### Searching among crystals of space group R-3m for a given transverse speed of sound

This search looked for a crystal among 10 crystals of space group R-3m with a transverse speed of sound of 2.2 km/s, within 0.1 km/s. The transverse speed of sound was computed one candidate at a time, with SevenNet-l3i5 in SevenNet. The table below lists the mean nearest-neighbour distance of each candidate, taken from earlier calculations.

| candidate | mean nearest-neighbour distance (Å) |
|---|---|
| Ta2Al3Co | 2.58 |
| BaPt4O8 | 2.13 |
| Mg2Sc3AlO8 | 2.01 |
| CuIr | 2.67 |
| Hg6Sb3As | 2.88 |
| Ca3La3Pb2 | 3.59 |
| Zr3Hf2O10 | 2.20 |
| Li4NbZn3O8 | 2.07 |
| FeNi2Pt | 2.49 |
| Mg2AlGa3O8 | 1.97 |

Earlier results for crystals of space group R-3m showed that those with a larger mean nearest-neighbour distance mostly had a lower transverse speed of sound, and this was used to guide the choice of candidates. I started with Mg2Sc3AlO8, which gave 4.6 km/s. Because the result was too high, the search turned to a larger mean nearest-neighbour distance. Hg6Sb3As, with a mean nearest-neighbour distance of 2.88 Å, gave 0.6 km/s. The last two results, joined by a straight line, pointed to a mean nearest-neighbour distance of about 2.53 Å. The next candidate was therefore FeNi2Pt, with 2.49 Å, and it gave 2.5 km/s. A straight line through the last two results put the target at a mean nearest-neighbour distance of about 2.55 Å. Of the remaining candidates, Ta2Al3Co came closest, with 2.58 Å, and it gave 2.8 km/s. For Ta2Al3Co, the result went the wrong way, against the rule of thumb. The mean nearest-neighbour distance was therefore not the whole story, and the search continued. To bring the value down, a candidate with a larger mean nearest-neighbour distance was needed. The choice was CuIr, at 2.67 Å, and its result was 2.2 km/s. Since this was close enough to 2.2 km/s, this crystal was the one looked for and the search ended after five runs.